Here the target is a product of resistivity and mean free path of 19.9 ×10⁻¹⁶ Ω m² for ZrH2 (I4/mmm), within 0.1 ×10⁻¹⁶ Ω m², and the quantity we vary is the strain along [100] under uniaxial stress. Calculations are done with r2SCAN in the unnamed code. Keep in mind that calculations are available only at -3.6, -2.4, -1.2 and 0 %, so the answer has to be one of these settings.

Starting at -2.4 %, we find 18.3 ×10⁻¹⁶ Ω m².

Too low. To learn which direction helps, we make a second run at -3.6 % and obtain 17.8 ×10⁻¹⁶ Ω m².

The direction was wrong. On the other side, at -1.2 %, we find 19.0 ×10⁻¹⁶ Ω m².

From the last two runs, a linear estimate gives roughly +0.6 %. The closest available choice is 0 %, where we find 19.9 ×10⁻¹⁶ Ω m².

The result lies within the tolerance, and we are done.